We searched 8 crystals with the wurtzite structure for a band gap of 4.08 eV (tolerance 0.20 eV), calculating one candidate after another with PBEsol in SIESTA. Before the calculations, the structures were relaxed using PBE. The table lists the known mean atomic mass of every candidate.

| candidate | mean atomic mass (u) |
|---|---|
| GaN | 41.87 |
| CdS | 72.23 |
| InSb | 118.29 |
| BN | 12.41 |
| AlN | 20.49 |
| NbN | 53.46 |
| BeTe | 68.31 |
| InAs | 94.87 |

The choice is guided by earlier results for crystals with the wurtzite structure: in these, a higher mean atomic mass usually comes with a smaller band gap.

Starting with GaN, we obtain 1.72 eV. Below the target, hence a lower mean atomic mass: BN, with 12.41 u, gives 5.12 eV. The last two results, taken on a straight line, point to a mean atomic mass near 21.42 u. Next is AlN, closest at 20.49 u. It gives 4.12 eV. That identifies the crystal sought, and no further candidates are needed.